My question here is which of 14 crystals that contain zinc reaches a formation energy of -2.2080 eV/atom, with a tolerance of 0.1000 eV/atom. I answered it by calculating candidates one after another with LDA in SIESTA 5.4.2.

The following table summarises the volume per atom of each candidate, taken from calculations carried out earlier.

```
candidate       structure  volume per atom (Å³)
ZnBi2Te4             R-3m                  30.1
Zn2Si        antifluorite                  15.8
ZnSiSb2              P3m1                  27.2
ZnCd2Hg2Se5          Imm2                  26.7
ZnHg2PbTe4            R3m                  34.6
BaZnSO               Cmcm                  18.5
Zn4TeS3                Cm                  21.1
Zn2Cd4Te5S             P1                  29.5
ZnCdHg2Te4          P-42m                  32.4
Mg2Zn3O5              R3m                  11.5
Hf2Zn2GeO8           C2/m                  11.4
Mg3ZnO4                Cm                  10.9
ZnSO4               F-43m                  19.2
ZnCd3Te3Se            R3m                  30.3
```

In earlier results for crystals that contain zinc, the volume per atom and the formation energy have mostly risen together, a larger volume per atom going with a higher formation energy. I follow this trend in picking the next candidate. The search starts with ZnCdHg2Te4. Its formation energy is -0.1504 eV/atom. As the value is too high, I went on to Zn2Si, whose volume per atom of 15.8 Å³ is smaller. The calculation gives 0.2044 eV/atom. The result for Zn2Si moved away from the target, contrary to the rule of thumb, so the volume per atom is evidently not all that matters. I continue the search nonetheless. Since the value exceeds the target, the next candidate should have a smaller volume per atom. I chose Mg3ZnO4 (10.9 Å³) and obtained -2.8118 eV/atom. From the last two results, a linear estimate gives a volume per atom of about 11.9 Å³ for the target. The candidate left with the closest volume per atom is Mg2Zn3O5 (11.5 Å³), and it gives -2.2409 eV/atom. This is the crystal I was looking for, so the search ends here, after four runs.